## Locating the pressure at which MgAl2SnO6 (R32) attains a given minimum direct gap

Using GPAW with HSE06@PBE, we determine the pressure at which the minimum direct gap of MgAl2SnO6 (R32) comes to 3.36 eV, allowing a tolerance of 0.01 eV. The calculations start from structures that had been relaxed with r2SCAN. Runs are limited to 0, 4, 8 and 12 GPa, and no intermediate settings are available.

A first calculation is made at 8 GPa and gives 3.43 eV.

The value exceeds the target. Since one run alone does not indicate the direction, we try 12 GPa next and obtain 3.49 eV.

Drawing a straight line through the two most recent points gives about 3.3 GPa for the target. The closest setting we can use is 4 GPa, and it yields 3.36 eV.

The deviation from the target is now within the tolerance. In all, three runs were made.

The table below gives the complete set of runs described here, in chronological order.

```
pressure (GPa),minimum direct gap (eV)
8,3.43
12,3.49
4,3.36
```